# The change in volume per atom of TiSe2 (CdI2 type) and the pressure needed to reach a given value

For TiSe2 (CdI2 type), we look for the pressure that brings the change in volume per atom to −1.15 %, allowing a deviation of 0.10 %, and we do so by running PBE+D3(BJ) calculations in VASP. The calculations, however, can be carried out only at 0.5, 1, 1.5 and 2 GPa, so any answer has to come from among these settings.

We begin at 1 GPa, where the calculation yields −2.14 %. That lies below the target. With only one run we do not yet know which way to move, so we add a run at 1.5 GPa, which yields −3.08 %. If we draw a straight line through the last two results, it meets the target at roughly 0.47 GPa. We therefore run at 0.5 GPa, the closest setting available, and obtain −1.12 %. That falls within the tolerance, so no further runs are needed, and the search is complete after three runs.